### Finding the biaxial strain in the (010) plane that gives OsB2 (Pmmn) the desired volume per atom

The search described below seeks the biaxial strain in the (010) plane at which OsB2 (Pmmn) has a volume per atom of 9.417 Å³, within 0.020 Å³, with every run done with PBE in VASP 6.6.1. Runs are available at -1.2, 0, +1.2 and +2.4 % and at no other settings, which means the setting in question can only be one of these.

The search begins at 0 %, where the result is 9.272 Å³. It is known that stretching a crystal usually gives it more volume. With the current value too low, this pointed the search toward +2.4 %, and the run there gave 9.574 Å³. A straight line through the last two runs reaches the target at about +1.2 %, so the nearest available setting, +1.2 %, is taken next and gives 9.422 Å³. That is close enough to 9.417 Å³ to fall within the tolerance, and no further runs were needed.